### Which biaxial strain in the (001) plane gives the wanted in-plane stress for NiPtGe2 (Pmc2_1)

Target: an in-plane stress of 2.11 GPa for NiPtGe2 (Pmc2_1), within 0.40 GPa. I vary the biaxial strain in the (001) plane and calculate with PBE, using VASP 6.6.1. I can only run the calculation at -2.4, -1.2, +1.2 and +2.4 %.

I start at -2.4 %. It gives -3.79 GPa.

Current result: too low. Because more stretching needs more tensile stress, the next setting is +1.2 %. It gives 1.93 GPa.

Done. +1.2 % gives 1.93 GPa, close enough to 2.11 GPa.